The task is to find the biaxial strain in its plane at which GaSe (single layer) has an ionisation energy of 5.744 eV, give or take 0.010 eV. We use PBEsol in Quantum ESPRESSO 7.5 and try one setting after another. Only 0, +1, +2 and +4 % are available as settings for the runs, and any answer must be chosen from among them.

Our first calculation, at 0 %, yields 5.868 eV. Since the first run sat at the edge of the available settings and its value was too high, all remaining candidates lie on one side. Of these, +1 % comes next, and it gives 5.820 eV.

Using a straight line through the last two points, we estimate that the target lies at about +2.6 %. The run at +2 %, the nearest available setting, yields 5.777 eV. The value moved toward the target without reaching it, so we take a further step to +4 %. The result is 5.712 eV. Here the search ends without a match. The settings +2 % and +4 % sit next to each other, and the target 5.744 eV falls between their results, but both miss it by more than the tolerance allows. The nearest is +4 %, which gives 5.712 eV, and drawing a straight line between the two results suggests the target would be met at about +3.0 %.